# Ge2SeS (Pmn2_1): adjusting the biaxial strain in the (010) plane to obtain a set band gap

This search looked for the biaxial strain in the (010) plane that gave Ge2SeS (Pmn2_1) a band gap of 1.644 eV, within 0.030 eV. The band gap was calculated with HSE06@PBE, using GPAW. The crystal structures used here had been relaxed beforehand with rev-vdW-DF2. Runs were possible only at the settings -1.2, 0, +1.2 and +2.4 %, so the calculations were limited to these values.

A first run was made at 0 %. It gave 1.339 eV. The value was below the target. Since one run could not show the direction, a second run was made at -1.2 %, which gave 1.016 eV. A linear estimate from the last two runs put the target at about +1.1 %. The closest setting available was +1.2 %, and the run there gave 1.652 eV. This met the target of 1.644 eV within the tolerance, so the search was complete.